For Hf2SiSnO8 (I-4m2), the biaxial strain in the (001) plane is sought at which the minimum direct gap equals 6.050 eV to within 0.007 eV. The calculations employ PBE0@PBE and were run in GPAW 26.7.0. All calculations start from structures that had previously been relaxed with r2SCAN. Only the settings -1, 0, +1 and +2 % are open to calculation in the present work.

The initial run was made at 0 % and produced 6.137 eV. To determine the direction of change, given that the value is too high, a second run was made at -1 %. It produced 6.177 eV. A linear estimate from the last two results places the target at about +2.2 %. The run was made at +2 %, the closest setting available, and yielded 6.046 eV. This value agrees with the target of 6.050 eV within the tolerance, and the search ends here.